Among 12 sulfur-doped crystals, one is sought whose substitution energy is 4.29 eV within 0.20 eV. Calculations with r2SCAN in the unnamed plane-wave code are run on one candidate after another.

Earlier calculations give the change in volume per atom for each candidate:

```
candidate,crystal structure,defect,change in volume (%)
Nb4VSe8,P6_3/mmc,"S-doped, cell of 26 atoms",-0.350
AlGa5As6,R3,"S-doped, cell of 24 atoms",-0.060
SrTiO3,I4/mcm,"S-doped, cell of 40 atoms",3.341
HgSe,zinc blende,"S-doped, cell of 54 atoms",-0.468
Ba3SrH6Se12N2,P-6,"S-doped, cell of 24 atoms",-0.708
MgCu2SiSe4,Pmn2_1,"S-doped, cell of 32 atoms",-1.037
Sr2Ti2Sb2OF2,I4/mmm,"S-doped, cell of 36 atoms",-1.643
SrSiO3,cubic perovskite,"S-doped, cell of 40 atoms",8.766
InCuSe2,I-42d,"S-doped, cell of 32 atoms",-0.902
NbGaO4,C2/m,"S-doped, cell of 36 atoms",3.288
Zr3CN,R3c,"S-doped, cell of 30 atoms",2.238
TaC,rock salt,"S-doped, cell of 54 atoms",1.691
```

Among sulfur-doped crystals, a larger change in volume per atom has mostly gone with a higher substitution energy in earlier results. That guides the choice here.

We start with S-doped InCuSe2 and get -0.17 eV.

The value falls short, so we pick S-doped SrTiO3, with a larger change in volume per atom of 3.341 %. Its result is 4.44 eV.

This crystal meets the target, and we stop.